Dependence of the volume per atom of PtIrW2 (Pmm2) on biaxial strain in the (100) plane

Calculations with r2SCAN in VASP 6.6.1 locate the biaxial strain in the (100) plane that brings the volume per atom of PtIrW2 (Pmm2) to 14.676 Å³, within 0.020 Å³. Results are available solely for -2.25, -1.5, -0.75 and 0 %.

A first calculation at 0 % yields 15.103 Å³. It is known that stretching a crystal usually gives it more volume. As the value obtained so far is too high, -0.75 % is chosen next and yields 14.953 Å³. By a straight line through the two latest runs, the target lies at about -2.13 %, so -2.25 % is next, giving 14.677 Å³. The target of 14.676 Å³ is thus met within the tolerance.